Which of 11 crystals of space group Aem2 has a band gap of 0.91 eV, to within 0.09 eV? The band gap is calculated for one candidate after another with rev-vdW-DF2 in VASP 6.6.1.

Listed here is formation energy for the candidates, as found in earlier calculations.

| candidate | formation energy (eV/atom) |
|---|---|
| GaBSb2 | 0.4716 |
| GeSnO2 | -1.2581 |
| GaBN2 | -0.6849 |
| InBN2 | -0.3505 |
| As5P | 0.0482 |
| CdSnO2 | -1.1899 |
| MgSnO2 | -2.0186 |
| GaBP2 | 0.0948 |
| GaBAs2 | 0.3555 |
| ZnSnO2 | -1.3710 |
| AlBN2 | -1.1038 |

For crystals of space group Aem2, earlier results indicate that band gap mostly falls where formation energy is higher. The search uses this to pick candidates.

A first calculation on GaBSb2 yields 0.00 eV.

The value lies below the target. A candidate with a lower formation energy is needed. InBN2, at -0.3505 eV/atom, gives 0.94 eV.

With this result the crystal that was looked for has been found.